We wish to identify which of 10 crystals that contain indium comes within 0.01 mₑ of an effective electron mass of 0.47 mₑ. Each candidate is calculated separately in the unnamed plane-wave code with r2SCAN. For each candidate, the band gap is known from earlier calculations and is shown below.

```
candidate	band gap (eV)
YSc4InN6 (C2)	1.12
YScAlInO6 (R3)	4.11
Li2InBS4 (I-4)	3.51
In2SiGeO7 (Cm)	3.19
AlGaInN3 (P3m1)	1.22
GaInO3 (R-3c)	2.15
ScAlGaInO6 (R3)	3.85
Al2Ga3In2BP8 (Pm)	1.04
In4SbAsP2 (I-42m)	0.33
AlGaIn2SeS5 (P1)	1.19
```

Within crystals that contain indium, earlier results show that the effective electron mass is mostly larger when the band gap is larger. This observation guides the choice that follows. For the first run we choose GaInO3, and obtain 0.21 mₑ. Because this is too low, the next run is for YScAlInO6, a crystal with a larger band gap (4.11 eV). It yields 0.47 mₑ. Its value matches the target of 0.47 mₑ within the tolerance, so this crystal is the one we sought.